Using the unnamed code with r2SCAN, we search for the strain along [001] under uniaxial stress that brings the density of V7Ru (I4/mmm) to 7.29 g/cm³ within 0.01 g/cm³. Only the settings -4.5, -3, -1.5 and 0 % are admissible for the calculations.

A first calculation at 0 % returns 7.22 g/cm³.

The value obtained so far is too low. It is known that stretching a crystal usually lowers its density, so the search moves to -3 % and obtains 7.29 g/cm³.

This value falls inside the tolerance, which concludes the search.